This search covers 8 crystals of space group P4mm. The target maximum zone-centre phonon frequency without LO shift is 514 cm⁻¹, with a tolerance of 5 cm⁻¹. One candidate at a time is calculated with rev-vdW-DF2, using Quantum ESPRESSO.

For each candidate, earlier calculations provide the mean nearest-neighbour distance. The table collects these values.

```
candidate  mean nearest-neighbour distance (Å)
CdPbO2                                    2.29
MgSnS2                                    2.55
LiBiO2                                    2.06
ZnSnO2                                    2.07
LiPO2                                     1.85
LiAsO2                                    1.93
PbTiO3                                    2.00
LiSbO2                                    2.00
```

For crystals of space group P4mm, earlier results link mean nearest-neighbour distance and maximum zone-centre phonon frequency without LO shift. When the mean nearest-neighbour distance is larger, the maximum zone-centre phonon frequency without LO shift is mostly lower. This guides the search.

We start with MgSnS2. The calculation gives 366 cm⁻¹. Since the result is too low, the next candidate has a smaller mean nearest-neighbour distance. It is CdPbO2, whose mean nearest-neighbour distance is 2.29 Å. The calculation gives 460 cm⁻¹. Drawing a straight line through the two latest results gives a mean nearest-neighbour distance of about 2.14 Å. The nearest candidate left is ZnSnO2, with a mean nearest-neighbour distance of 2.07 Å. Its result is 517 cm⁻¹. The result lies within the tolerance. So this is the crystal sought.